The target is an elastic constant C11 of 246 GPa, with a tolerance of 7 GPa, among 13 crystals of space group P4/mmm that contain palladium. Each candidate is calculated separately with PET-OMat-S in UPET. For each candidate, the mean nearest-neighbour distance from earlier calculations is as follows.

```
candidate,mean nearest-neighbour distance (Å)
Mn2PdRh,2.66
FeNi2Pd,2.59
Mn2Pd5Pt,2.77
InFePd6,2.75
Mn2ZnPd,2.67
FeAgPd6,2.74
Mn5Co4Pd,2.50
NiPd,2.63
Y2ZnPdSn4,3.15
Y2CdPdSn4,3.16
Cr2CoPd,2.51
In4CuPd,2.78
Ba2Ca2HgPd3O8,2.19
```

Among crystals of space group P4/mmm that contain palladium, a larger mean nearest-neighbour distance has mostly gone with a lower elastic constant C11 in earlier results, so the next candidate is chosen accordingly.

I started with FeAgPd6 and got an elastic constant C11 of 178 GPa.

To bring the value up, the next candidate has a smaller mean nearest-neighbour distance: Mn5Co4Pd (2.50 Å). The result is 249 GPa.

That matches the target within the tolerance, so the search stops with this crystal.